Choice of share of Si replaced by Ge for a required lattice parameter b in Si5SnC6 (Cm)

This memo tracks a search on Si5SnC6 (Cm). The share of Si replaced by Ge is varied until the lattice parameter b is 3.1991 Å within 0.0040 Å. All runs use GFN1-xTB in tblite. The run grid is fixed at 0, 20, 60, 80 and 100 %. Points between these settings cannot be run.

We begin at 80 % and get 3.2470 Å.

Too high. The direction is not yet known. A probe at 60 % gives 3.2304 Å.

By a straight line through the last two results, the target lies at about 22 %. Closest setting: 20 %. It gives 3.1971 Å.

Result accepted: 20 %, with 3.1971 Å. Total: three runs.